Calculations with PBEsol in VASP 6.6.1 are carried out at several values of the strain along [0001] under uniaxial stress until the density of Al3Sb2As (P3m1) lies within 0.007 g/cm³ of 4.101 g/cm³. Only the settings -3, -1.5, 0, +1.5 and +3 % may be used for the runs.

The initial run is made at +1.5 % and gives 4.040 g/cm³. It is known that stretching a crystal usually lowers its density. With the current value too low, the appropriate next setting is therefore −1.5 %, giving 4.106 g/cm³. That result lies within the tolerance, and the search is complete.